Using PBEsol in the unnamed plane-wave code, we calculate the volume per atom of 12 crystals that contain chlorine one by one until a value of 21.2 Å³, within 0.6 Å³, turns up.

Below, each candidate appears with its mean atomic mass, which is already known.

```
candidate	mean atomic mass (u)
La2I2NCl (P-4m2)	97
Cs2ICl (P4/mmm)	107
Li5NCl2 (R-3m)	15
Rb2SnCl6 (Fm-3m)	56
Na3Ag2Cl5 (Immm)	46
Na3ClF2 (C2/m)	24
Ca2ClF3 (R3m)	29
Ba3In2Cl2O5 (I4/mmm)	66
K4MoPbCl12 (R-3m)	49
CaHgCl3 (R3c)	69
CaCl2 (fluorite)	37
MgZr2N3Cl (P4/mmm)	41
```

Earlier results for crystals that contain chlorine show that those with a higher mean atomic mass mostly have a larger volume per atom. We use this to guide the choice. For Na3ClF2, the first crystal calculated, the volume per atom is 15.6 Å³. Because the result is too low, MgZr2N3Cl is calculated next. Its mean atomic mass of 41 u is higher, and it yields 13.5 Å³. The rule of thumb fails for MgZr2N3Cl, whose result moved away from the target. The mean atomic mass alone does not settle it, so we keep going. Because the result is too low, CaHgCl3 is calculated next. Its mean atomic mass of 69 u is higher, and it yields 27.6 Å³. The linear estimate from the last two results points to a mean atomic mass near 56 u. The nearest remaining crystal is Rb2SnCl6 (56 u), which gives 28.6 Å³. Contrary to the rule of thumb, Rb2SnCl6 takes us further from the target. The mean atomic mass is clearly not the only factor, and we continue. Being too high, the value calls for a lower mean atomic mass. For Na3Ag2Cl5, with 46 u, the result is 21.1 Å³. With 21.1 Å³, Na3Ag2Cl5 is close enough to 21.2 Å³, and the search ends after five runs.